**Search over strain along [0001] under uniaxial stress for a given band gap of GaAlN2 (P3m1)**

The question addressed here is at which strain along [0001] under uniaxial stress the band gap of GaAlN2 (P3m1) comes to 2.82 eV, allowing a deviation of 0.01 eV. Calculations with PBE, run in PySCF, are used to answer it. The geometries come from an earlier relaxation with PBEsol and were kept as they were for the present calculations. The settings available for runs are 0, +1, +2 and +3 %, and each run uses exactly one of them.

The initial run is made at 0 % and gives 2.90 eV. The search began at one end of the settings, where the result turned out too high. Only one direction was left open after that, and the following run, at +2 %, gave 2.71 eV.

Drawing a straight line through the two most recent results puts the target at about +0.8 %. The closest setting that can be used is +1 %, which gives 2.81 eV. This meets the target of 2.82 eV within the tolerance, and the search stopped after three runs in total.